The goal is a crystal with a band gap of 2.6 eV. A deviation of up to 0.2 eV is accepted. There are 14 crystals that contain iodine to choose from. We calculate them one by one with PBE in GPAW 26.7.0. Earlier calculations give the formation energy of each candidate. The table lists these values.

| candidate | structure | formation energy (eV/atom) |
|---|---|---|
| Cs2RbSn3I9 | P-3m1 | -1.06 |
| Cs2Sn2I3Cl3 | Pmmm | -1.26 |
| CsTlICl | P4mm | -1.38 |
| K4I3Cl | Pm-3m | -1.68 |
| CsSrI3 | P1 | -1.78 |
| MgAlSe2I | P2/m | -0.73 |
| ScCu2IN2 | I-4m2 | -0.25 |
| ZnAl2P2I2 | P1 | -0.36 |
| Cs5ICl4 | P4/mmm | -1.84 |
| Ag4I3Cl | Pm-3m | -0.31 |
| Na4I3Cl | Pm-3m | -1.47 |
| LiBiI4 | Imma | -0.85 |
| Cs2Pb2I3Cl3 | Pmmm | -1.33 |
| K2Au2I3Br3 | Fmm2 | -0.84 |

Earlier results for crystals that contain iodine show that those with a higher formation energy mostly have a smaller band gap. This guides the choice of candidate. The search begins with Cs2Pb2I3Cl3, which gives a band gap of 1.3 eV. This is too low. So a crystal with a lower formation energy is next: CsSrI3, with a formation energy of -1.78 eV/atom. It gives 3.7 eV. From the last two results, a linear estimate gives a formation energy of about -1.57 eV/atom. Among the remaining crystals, Na4I3Cl is nearest, at -1.47 eV/atom. The calculation gives 3.8 eV. This result goes the wrong way. By the rule of thumb, Na4I3Cl should have come closer. Clearly the formation energy is not the only factor. The search continues. Since the result is too high, CsTlICl comes next. Its formation energy of -1.38 eV/atom is higher. The calculation gives 2.7 eV. This crystal meets the target of 2.6 eV. No more candidates need testing.